## Identifying a crystal with a required effective electron mass among single layers that contain iodine

The aim of this search is to identify, among 8 single layers that contain iodine, one whose effective electron mass equals 0.126 mₑ to within 0.010 mₑ. Each candidate was calculated individually with VASP at the PBE level. Each candidate's band gap is already known from earlier calculations, and the values are tabulated as follows.

| candidate | band gap (eV) |
|---|---|
| PbI2 | 2.52 |
| MgI2 | 3.64 |
| CuI | 2.08 |
| Cd2PI | 0.60 |
| GeI2 | 2.10 |
| BiI3 | 2.58 |
| SnI2 | 2.04 |
| CaI2 | 3.92 |

Previous results for single layers that contain iodine show a general tendency for the effective electron mass to be larger when the band gap is larger, and candidates were chosen with this in mind.

1. Starting with BiI3, the calculated effective electron mass is 0.522 mₑ.
2. As the result exceeds the target, we turned to Cd2PI, whose band gap is smaller (0.60 eV). The calculated value is 0.120 mₑ.

Its value matches the target of 0.126 mₑ within the tolerance, so this is the crystal being looked for.